**The pressure at which Si2GeSnO8 (Imm2) reaches a target lattice parameter c**

For Si2GeSnO8 (Imm2), we search for the pressure that gives a lattice parameter c of 5.7239 Å within 0.0030 Å. The calculations use PBEsol in GPAW. The available settings are 0, 5, 10 and 15 GPa, and no others.

Our first run uses 0 GPa and returns 5.7608 Å.
The value so far is too high. Since pressure usually shortens the lattice parameters, the next run moves to 10 GPa, which gives 5.7237 Å.
The value falls within the tolerance, and the search concludes here.
By interpolation, we estimate that exactly 5.7239 Å lies at about 9.95 GPa.